I looked for the pressure that brings the mean nearest-neighbour distance of GaIn3As2P2 (Amm2) to 2.497 Å, within 0.001 Å, using CHGNet 0.3.0 in the chgnet package and trying one setting after another. The settings open to us are 0, 0.5, 1 and 2 GPa, and no other values can be run.

At 0 GPa, the first calculation came out at 2.511 Å. Since the value was too high and pressure usually brings the atoms closer together, the sensible next step was 1 GPa. It gave 2.494 Å. I then tried 0.5 GPa, between 0 GPa and 1 GPa, since the target lies between the results at those two settings. The result was 2.501 Å. No setting reached the target in the end. 0.5 GPa and 1 GPa are neighbours among the available settings, and 2.497 Å lies between their results, yet neither result falls within the tolerance. The closer of the two is 1 GPa, with 2.494 Å, and a straight line between them reaches the target at about 0.79 GPa.